Among 10 films with (001) faces, we seek one with an ionisation energy of 4.8 eV, allowing a deviation of 0.1 eV. Each candidate is calculated separately with PBE+D3(BJ), using Quantum ESPRESSO. Structural relaxation was done in a separate, earlier step with PBEsol, and the values here were computed on the resulting structures.

Values of the band gap for all candidates, taken from earlier calculations, appear in the following table.

| candidate | crystal structure | film | band gap (eV) |
|---|---|---|---|
| Na2Li3Br5(001) | – | 14 Å, Na at the surface | 4.697 |
| RbCl(001) | rock salt | 6.5 Å | 4.789 |
| SiGeO4(001) | P2_1/c | 9.4 Å | 2.664 |
| Li3Ag2Br5(001) | – | 14 Å, Ag at the surface | 1.114 |
| LiBr(001) | – | 14 Å, Li at the surface | 4.983 |
| ZnP2(001) | – | 14 Å, P at the surface | 1.508 |
| Li3Cu2Br5(001) | – | 14 Å, Cu at the surface | 0.814 |
| SiO2(001) | rutile | 6.7 Å | 2.462 |
| Zn3SbP5(001) | – | 14 Å, Sb at the surface | 1.266 |
| RbSO2F(001) | P2_1/m | 13.6 Å | 4.090 |

Among films with (001) faces, earlier results indicate that a larger band gap mostly goes with a higher ionisation energy, so the search was steered by the band gap of each candidate. A first calculation, for SiGeO4(001), returns 7.1 eV. Being above the target, this calls for a smaller band gap. The next candidate is therefore Li3Cu2Br5(001), whose band gap of 0.814 eV leads to 4.8 eV. This crystal is therefore the one the search was looking for, found after two runs.